Selecting from crystals that contain iron by their densities

The target is a density of 9.2 g/cm³, with a tolerance of 0.2 g/cm³, and the candidates are 15 crystals that contain iron. Their density is calculated one by one with SevenNet-l3i5 in SevenNet 0.13.0. The following table gives the mean atomic mass of each candidate, which is known beforehand.

<table>
<tr><th>candidate</th><th>mean atomic mass (u)</th></tr>
<tr><td>Al4Fe2CoRh (P4/mmm)</td><td>47.68</td></tr>
<tr><td>MnFe2NiB2 (Cmm2)</td><td>41.16</td></tr>
<tr><td>Fe2PtSn (F-43m)</td><td>106.37</td></tr>
<tr><td>AlFe4GeO8 (F-43m)</td><td>32.21</td></tr>
<tr><td>NbFePb2O6 (P4/mmm)</td><td>65.91</td></tr>
<tr><td>FeMoB2 (Pmc2_1)</td><td>43.35</td></tr>
<tr><td>MnFeMo4B4 (P4/m)</td><td>53.78</td></tr>
<tr><td>FeCoNi (I4mm)</td><td>57.82</td></tr>
<tr><td>MnFe3CoNi3 (Pmm2)</td><td>57.19</td></tr>
<tr><td>Fe4Ge7Sn (Amm2)</td><td>70.88</td></tr>
<tr><td>Fe3NiPtIr (P4mm)</td><td>102.25</td></tr>
<tr><td>NdFeCoGe2 (I-4m2)</td><td>80.86</td></tr>
<tr><td>InFe3C (Pm-3m)</td><td>58.87</td></tr>
<tr><td>FeRhSi (P-62m)</td><td>62.28</td></tr>
<tr><td>AlFeBi2O6 (P4/mmm)</td><td>59.68</td></tr>
</table>

Among crystals that contain iron, earlier results show that those with a higher mean atomic mass mostly also have a higher density. This trend guided the choice of candidates. As a starting point, FeRhSi is calculated, giving a density of 7.6 g/cm³. Since the result lies below the target, the next candidate should have a higher mean atomic mass. This is NdFeCoGe2, with 80.86 u, and its calculation gives 8.0 g/cm³. With the result too low, Fe3NiPtIr is chosen next for its higher mean atomic mass of 102.25 u. It gives 12.8 g/cm³. At this point the search comes to an end without a match. Taken together, the results so far and the rule that guided the search place the wanted crystal at a mean atomic mass between 80.86 u and 102.25 u, yet none of the candidates not yet tried falls in that interval. The closest result was that of NdFeCoGe2, at 8.0 g/cm³.